I want to find the pressure at which the static permittivity of HfZn2SnO6 (R3) reaches 20.3, within 0.3, using PBEsol calculations in VASP. Runs are possible at 0, 4, 8 and 16 GPa and at no other setting.

The first run, at 0 GPa, gives 22.5. My starting point was already at the end of the range, and the result there was too high. That leaves only one direction to go, so the next run was 8 GPa, which gave 18.8.

The last two runs, joined by a straight line, point to about 4.8 GPa. The closest I can take is 4 GPa, which gives 20.4. Good enough: the result is within tolerance, and I made three runs in total.